At what biaxial strain in the (001) plane does SiGe (zinc blende) reach a mean nearest-neighbour distance of 2.3817 Å, to within 0.0010 Å? Calculations with Tersoff in LAMMPS can settle this. The settings available are -2.25, -1.5, -0.75 and 0 %. No other values can be run.

A first calculation at 0 % comes out at 2.3996 Å. At this point the result is too high. The physics helps here: stretching a crystal usually moves its atoms apart. So -1.5 % is the sensible next step, and it returns 2.3857 Å. Fitting a straight line to the last two runs suggests -1.93 %. The closest setting on offer is -2.25 %, and the result is 2.3791 Å. Neither -2.25 % nor -1.5 % is within the tolerance, although the target of 2.3817 Å sits between their results and no setting lies between them. The closest result belongs to -2.25 %: 2.3791 Å. A linear estimate places the target at about -1.95 %.

To keep things easy to follow, all runs are collected below in the order they were done.

| strain (%) | mean nearest-neighbour distance (Å) |
|---|---|
| 0 | 2.3996 |
| -1.5 | 2.3857 |
| -2.25 | 2.3791 |